Which strain along [1-100] under uniaxial stress gives InSe (R3m) the band gap we want

Goal: find the strain along [1-100] under uniaxial stress at which the band gap of InSe (R3m) is 0.954 eV, give or take 0.009 eV. The calculations are done with r2SCAN+D3(BJ) in the unnamed plane-wave code. Only a fixed set of settings is available for runs, namely -3, -2, -1 and 0 %.

The first result, at 0 %, is 0.831 eV.

The first run already used the setting at one end of the range, and the result came out too low. That leaves only the settings on one side, so the next run uses -1 %, which gives 0.899 eV.

Drawing a straight line through the last two results puts the target near -1.8 %. We run the closest setting, -2 %, and get 0.959 eV.

The target of 0.954 eV is met within the tolerance, and the search ends here.

For reference, this is the full list of runs, oldest first:

```
strain (%)  band gap (eV)
0                   0.831
-1                  0.899
-2                  0.959
```